At which biaxial strain in the (0001) plane does the density of CoCuSi4 (R-3m) reach 4.650 g/cm³, within 0.010 g/cm³? We answer this with PBE calculations in SIESTA. The choice is limited to 0, +1.5, +3 and +4.5 %, the only settings at which runs can be made.

Start with +4.5 %: the result is 4.408 g/cm³.

Because stretching a crystal usually lowers its density, a value that is too low points to +1.5 %. That run gives 4.578 g/cm³.

From the last two runs, a linear estimate puts the target at about +0.2 %. At 0 %, the nearest available setting, the result is 4.657 g/cm³.

The result is within the tolerance, so no more runs are needed. The search took three runs.